**Matching a specified effective electron mass among crystals of space group P-3m1 that contain nitrogen**

Objective: identify which of 13 crystals of space group P-3m1 that contain nitrogen has an effective electron mass of 0.214 mₑ, within 0.020 mₑ. The effective electron mass is calculated for one candidate at a time with r2SCAN in VASP 6.6.1.

Earlier calculations give the following values of minimum direct gap for the candidates.

```
candidate,minimum direct gap (eV)
CaMg2N2,2.761
BaHfN2O8,3.726
Mg2ZnN2,1.369
Sc2GaN3,2.383
Hf2SeN2,2.190
Hf2GeN4,0.898
SrZn2N2,0.937
Ba2NF,1.879
Sc2BN3,2.024
Hf2CN4,3.084
MgZn2N2,0.715
CaZn2N2,1.133
Hf2N2O,2.557
```

Earlier results for crystals of space group P-3m1 that contain nitrogen show that those with a larger minimum direct gap mostly have a larger effective electron mass. This guides the choice of candidates.

For Hf2CN4, the first crystal calculated, the effective electron mass comes out as 0.912 mₑ. The value is too high. Hf2GeN4, with its smaller minimum direct gap of 0.898 eV, is calculated next and yields 0.298 mₑ. Above target. Selecting a smaller minimum direct gap: MgZn2N2, minimum direct gap 0.715 eV, result 0.105 mₑ. Search terminated without result. From the results so far and the search rule, the sought crystal should have a minimum direct gap between 0.715 eV and 0.898 eV. None of the untried candidates falls in this interval. Closest value obtained: 0.298 mₑ, for Hf2GeN4.